Finding the biaxial strain in the (001) plane that gives AlCo (CsCl type) a chosen density

At which biaxial strain in the (001) plane does the density of AlCo (CsCl type) reach 6.203 g/cm³, within 0.006 g/cm³? We answer this with calculations using PBE in VASP. Only a fixed set of settings is available. These are -1, -0.5, 0, +0.5 and +1 %.

At 0 %, the first run gives 6.156 g/cm³.

The result so far is too low. We know that stretching a crystal usually lowers its density. So the next run uses −1 %. It gives 6.222 g/cm³.

A linear estimate from the last two runs points to about −0.71 %. We take the nearest setting, −0.5 %. The result is 6.190 g/cm³.

The search ends without a match. The results for −1 % and −0.5 % lie on either side of 6.203 g/cm³. Both miss the tolerance. We report −0.5 %, with 6.190 g/cm³, as the closest. Between the two results, a straight line reaches 6.203 g/cm³ at about −0.70 %.